**Search over strain along [100] under uniaxial stress for a specified transverse strain of LaTaO4 (P2_1/c)**

The task is to find the strain along [100] under uniaxial stress at which the transverse strain of LaTaO4 (P2_1/c) reaches 0.15 %, to within 0.03 %. Calculations with PET-OMat-S in UPET are used to answer it. The settings that can be calculated are -1.5, -0.75, +0.75 and +1.5 %. Values in between cannot be run.

We began at +0.75 %, which gives -0.16 %.

It is known that a crystal that is stretched in one direction usually shrinks across it. As the present value is too low, the next run uses -0.75 %, which returns 0.16 %. The result is within tolerance of the target of 0.15 %, and the search closes here.